This section searches 15 films that contain mercury for an electron affinity of 4.049 eV, within 0.030 eV. Each candidate is calculated in turn with PBE in VASP. Earlier calculations give the band gap for every candidate. They are listed below.

```
candidate           crystal structure                    film  band gap (eV)
CdHg4TeSe4(010)                  Imm2                   6.7 Å          0.596
ZnCdHg2S4(010)                     Cm                   6.2 Å          1.356
MgZn2HgO4(11-20)                 P3m1                   6.7 Å          1.018
NaCr2HgSe4(11-20)                   –  8 Å, Hg at the surface          0.166
ZnCdHgTe3(010)                     Cm                   9.2 Å          1.117
CdHgSeS(11-20)                   P3m1                   4.3 Å          1.780
ZnHgO2(11-20)                    P3m1                   3.4 Å          1.880
ZnHgTeSe(11-20)                   R3m                   6.6 Å          1.111
CdHgS2(11-20)                    P3m1                   8.4 Å          1.350
ZnCdHgSe3(11-20)                 P3m1                   8.6 Å          1.101
Cd4HgS5(100)                    I-4m2                   8.4 Å          1.360
HgTe(110)                           –  7 Å, Te at the surface          0.694
Cd3Hg2Te4Se(100)                I-4m2                   9.3 Å          0.879
Mg2Zn2HgTe5(11-20)                R3m                   4.5 Å          2.132
HgSnPN(11-20)                    P3m1                   3.9 Å          1.250
```

Among films that contain mercury, a larger band gap mostly goes with a smaller electron affinity. The search uses this to pick candidates.

The first run is for MgZn2HgO4(11-20). It gives 4.706 eV.

The result is too high. So the search turns to a larger band gap. The choice is CdHgSeS(11-20), at 1.780 eV. Its result is 4.033 eV.

The result matches the target of 4.049 eV within the tolerance. The search ends with this crystal.